Dependence of the band gap of Na2HCl (R-3m) on the biaxial strain in the (0001) plane

At which biaxial strain in the (0001) plane does the band gap of Na2HCl (R-3m) come to 3.719 eV, within 0.007 eV? I answered this with calculations using LDA in Elk 10.4.9. Before these calculations, I relaxed all structures with PBEsol. Only 0, +1, +2 and +3 % can be used as settings.

At +1 %, the first calculation yields 3.676 eV. Because the result is too low and a single point gives no direction, the next run was at +2 %. It yields 3.633 eV.

A linear estimate from the last two points gives about 0.0 %, so I chose the nearest available setting, 0 %. This yields 3.720 eV. This falls within the tolerance, which ends the search after three runs.